Calculations with PET-OMat-S, done in UPET 0.3.1, are used to find the share of Se replaced by Te at which the shear modulus of MgSe (rock salt) comes to 32.0 GPa, within a tolerance of 0.3 GPa. For reference, the available settings are 0, 16.7, 66.7, 83.3 and 100 %, and no others.

Starting at 83.3 %, the calculation gives 32.5 GPa.

Since the result is too high and the direction is not yet known, the next run is at 100 %. It yields 31.8 GPa. That is close enough to the target of 32.0 GPa, and the search stops here.